## Finding a target Debye temperature among crystals with the cubic Laves structure

Question: which of 12 crystals with the cubic Laves structure reaches a Debye temperature of 405 K, within 7 K? Candidates are taken one by one and calculated with PBEsol in Quantum ESPRESSO. Each candidate's mean atomic mass is known beforehand:

| candidate | mean atomic mass (u) |
|---|---|
| LaIr2 | 174 |
| BaPt2 | 176 |
| BaPd2 | 117 |
| SrAl2 | 47 |
| CaAl2 | 31 |
| LiPt2 | 132 |
| MgCu2 | 50 |
| ScPt2 | 145 |
| TaV2 | 94 |
| CaPd2 | 84 |
| SrPd2 | 100 |
| HfMo2 | 123 |

To choose among the candidates, we use what earlier results show for crystals with the cubic Laves structure: a higher mean atomic mass mostly comes with a lower Debye temperature. First calculated: CaAl2, giving 509 K. Above the target. Next is TaV2, with a mean atomic mass of 94 u, which is higher. The calculation gives 269 K. The linear estimate from the last two results is a mean atomic mass of about 58 u. The closest remaining candidate is MgCu2 (50 u). It gives 401 K. Since this lies within the tolerance, the search ends with this crystal.